I have 10 crystals that contain aluminium to choose from and want one with a band gap of 3.272 eV, within 0.100 eV. The band gap is calculated with RPBE in GPAW, candidate by candidate. For each candidate, the formation energy is known from earlier calculations and is given here.

| candidate | structure | formation energy (eV/atom) |
|---|---|---|
| ScAlGaBP4 | P1 | -0.396 |
| HfAl3 | I4/mmm | -0.381 |
| AlInO3 | R3c | -2.008 |
| AlN | zinc blende | -1.164 |
| Al5InSb6 | P3m1 | -0.180 |
| Al2Au | antifluorite | -0.417 |
| LaAl2BiO6 | Fm-3m | -2.400 |
| Al3Co | P4/mmm | -0.249 |
| AlGa2BP4 | Pm | -0.298 |
| LaLuAl2O6 | Fm-3m | -2.911 |

Earlier results for crystals that contain aluminium show that those with a higher formation energy mostly have a smaller band gap. I use this to guide my choice.

I start with ScAlGaBP4, whose band gap comes out as 0.945 eV.

To bring the value up, I go to a crystal with a lower formation energy: LaAl2BiO6 (-2.400 eV/atom). It gives 2.094 eV.

The value falls short of the target, so I move to LaLuAl2O6, whose formation energy of -2.911 eV/atom is lower. The calculation gives 3.312 eV.

That matches the target of 3.272 eV, and I stop after three runs.